The aim is to find, among 13 sulfur-doped crystals, one with a substitution energy of 3.0 eV, within 0.2 eV. Candidates are calculated one after the other with SevenNet-0+D3(BJ) in SevenNet 0.13.0. The table lists the change in volume per atom of every candidate, taken from earlier calculations.

| candidate | crystal structure | defect | change in volume (%) |
|---|---|---|---|
| Sb4Te5Se | R3m | S-doped, cell of 40 atoms | −0.32 |
| RbBr | rock salt | S-doped, cell of 32 atoms | 0.17 |
| Al6Sb2As3P | Cm | S-doped, cell of 24 atoms | −1.66 |
| CsCl | rock salt | S-doped, cell of 32 atoms | 0.92 |
| ScAlN2 | C2/m | S-doped, cell of 48 atoms | 2.06 |
| HfSn3O8 | C2/m | S-doped, cell of 24 atoms | 3.58 |
| Al4GaSb5 | Imm2 | S-doped, cell of 30 atoms | −2.99 |
| Si5GeN8 | Pm | S-doped, cell of 42 atoms | 2.92 |
| Cu2GeO4 | I4_1/amd | S-doped, cell of 28 atoms | 3.82 |
| LaClO | P4/nmm | S-doped, cell of 24 atoms | −0.28 |
| Bi3Sb3Te5Se4 | Cm | S-doped, cell of 30 atoms | −0.51 |
| BiTe | P-3m1 | S-doped, cell of 36 atoms | −1.10 |
| Al2AsP | R3m | S-doped, +1.2% biaxial strain in the (0001) plane, cell of 28 atoms | −1.04 |

For sulfur-doped crystals, earlier results link a larger change in volume per atom to a higher substitution energy in most cases. Candidates are chosen with this in mind.

The first candidate is S-doped BiTe. Its substitution energy comes out as −0.3 eV.

Since the value is below the target, the search moves to a larger change in volume per atom. S-doped Si5GeN8, at 2.92 %, yields 3.0 eV.

The crystal meets the criterion, so no further candidate is needed. Total: two runs.